For Pt3Se5S (R3), we look for the biaxial strain in the (0001) plane that gives a volume per atom of 19.20 Å³, accepting a deviation of 0.02 Å³. The runs are done with VASP 6.6.1 at the PBE+D3(BJ) level. The runs can only be carried out at the following settings: -3, -1.5, 0, +1.5 and +3 %.

We start at 0 % and obtain 19.41 Å³. Known from physics: stretching a crystal usually gives it more volume. With the current value too high, the search moves to -3 % and obtains 19.21 Å³. This lies within the tolerance around the target of 19.20 Å³, so the search ends after two runs.